To find a crystal with a Debye temperature of 367.5 K (within 20.0 K) among 12 crystals of four elements, I ran SevenNet-l3i5 calculations in SevenNet 0.13.0, one candidate after another. Here are the mean nearest-neighbour distances of the candidates, as known from previous calculations:

```
candidate,structure,mean nearest-neighbour distance (Å)
LiBeCuIr,F-43m,2.427
Y4Zr3HfO14,R-3m,2.147
Fe6Co2NiPt3,Amm2,2.482
Sr2MgB2S6,C2/m,2.105
MgCdPb2As4,I-4,2.693
LaRe2SiC,Cmcm,2.245
CaZn4CdO6,Cm,2.030
Ca2ZrTiO6,C2/m,2.067
ZrHfCN,P3m1,2.312
Hf3V3Al6C10,P-3m1,2.075
ZnCoPdPt,Pmm2,2.662
Cd4Te2SeS,P3m1,2.709
```

Earlier results for crystals of four elements show that those with a larger mean nearest-neighbour distance mostly have a lower Debye temperature, and I used that to guide the choice.

For MgCdPb2As4, the first candidate, the Debye temperature came out as 159.7 K. The value falls short, which calls for a smaller mean nearest-neighbour distance. LiBeCuIr, with 2.427 Å, gave 356.5 K. So this is the crystal in question, and the search ended after two runs.